# Finding the pressure that gives AgCl (rock salt) the minimum direct gap we want

We run GPAW with PBE+SOC on AgCl (rock salt) and change the pressure until the minimum direct gap lands on 3.38 eV, within 0.03 eV. The structures we start from come out of an earlier relaxation with PBEsol, not with the method used here. Here the calculations cover 0, 1.5, 3 and 6 GPa and no other settings.

We start at 6 GPa and get 3.48 eV. Starting at an end of the range, we get a value that is too high. That leaves one direction to search in. 3 GPa comes next and gives 3.31 eV. Between 3 GPa and 6 GPa there is no other setting, and the target of 3.38 eV lies between their results. Neither is within the tolerance, so we report the closer one, 3 GPa, with 3.31 eV. Linear interpolation puts the target at about 4.2 GPa.